Strain along [11-20] under uniaxial stress as a means of setting the density of Pb6Te5Se (P-3m1)

At which strain along [11-20] under uniaxial stress does the density of Pb6Te5Se (P-3m1) attain 7.857 g/cm³, within a tolerance of 0.005 g/cm³? This question is addressed by SevenNet-l3i5 calculations in SevenNet 0.13.0. Runs could be performed exclusively at -2, -1, 0, +1 and +2 %, and no intermediate settings were considered.

The search starts at 0 % and returns 7.868 g/cm³. The value obtained so far is too high. Since stretching a crystal usually lowers its density, the next run used +1 %, which gave 7.843 g/cm³. With the target of 7.857 g/cm³ falling between the results for 0 % and +1 %, and no further setting available between them, the search ends without a result inside the tolerance. The nearest value, 7.868 g/cm³, is obtained for 0 %. By linear interpolation, the target would correspond to approximately +0.4 %.